## Locating a required Young's modulus among crystals that contain bismuth

Task: search 13 crystals that contain bismuth for a Young's modulus of 118 GPa within 6 GPa, running MACE-MPA-0 in MACE 0.3.16 for one candidate at a time.

Below, formation energy for each candidate, taken from earlier calculations.

```
candidate            formation energy (eV/atom)
CuBiO2 (P4mm)                           −0.8790
Ni3Sn2Bi2 (Cm)                          −0.0949
Ga2BiAs (P3m1)                          −0.0993
RbBiSe2 (R-3m)                          −0.8014
K2NbBiO6 (Fm-3m)                        −1.9182
Al2Ni12BiSb (Fmm2)                      −0.1912
TiRu2BiO6 (R3)                          −1.5372
CuAgBi2O4 (P-6m2)                       −0.9539
Y2TaBiO7 (Imma)                         −2.9857
LuYBiP (R3m)                            −1.1845
K2TlBi3S6 (C2/m)                        −0.6897
Li6BiAs (P4/mmm)                        −0.5890
ZrZn4Bi2P2 (P4/mmm)                     −0.1024
```

Use the trend found earlier for crystals that contain bismuth: a higher formation energy mostly means a lower Young's modulus. Candidate 1 is CuAgBi2O4, which gives 52 GPa. To bring the value up, we choose a lower formation energy. K2NbBiO6 has −1.9182 eV/atom and gives 207 GPa. By a straight line through the last two points, the target needs a formation energy near −1.3645 eV/atom. TiRu2BiO6, with −1.5372 eV/atom, is closest among the rest and yields 64 GPa. The results so far and the rule guiding the search place the formation energy of the wanted crystal between −1.9182 eV/atom and −1.5372 eV/atom. No untried candidate lies in this range, so the search ends without a match. The closest result was that of TiRu2BiO6, at 64 GPa.